# Progress report: searching crystals that contain tin for a given elastic constant C33

My aim is a crystal among 9 crystals that contain tin with an elastic constant C33 of 119.7 GPa, give or take 6.0 GPa. I run PET-OMat-S calculations in UPET for one candidate after another. Before choosing, I collected the volume per atom of each candidate from earlier calculations, as shown in the following table.

\begin{tabular}{lr}
\hline
candidate & volume per atom (Å³) \\
\hline
Si3Sn3P8 (P-6) & 25.565 \\
NiCuSn2O6 (R3) & 11.638 \\
ZnGa2SnN4 (I-42m) & 12.807 \\
ScNbSn4 (I422) & 24.035 \\
Fe2GeSn (P-6m2) & 16.291 \\
MgSnTeC (R3m) & 23.471 \\
SrCdSn2P4 (I-4) & 28.873 \\
InAu2SnSb (P3m1) & 25.223 \\
TaSi5SnC5 (P3) & 12.374 \\
\hline
\end{tabular}

I used a trend from earlier results for crystals that contain tin. Those with a larger volume per atom mostly have a lower elastic constant C33.

Starting with Si3Sn3P8, I get 84.5 GPa for the elastic constant C33. The value is below the target. I therefore chose MgSnTeC, with its smaller volume per atom of 23.471 Å³, and got 125.6 GPa. With this result, I have found the crystal I was looking for, after two runs.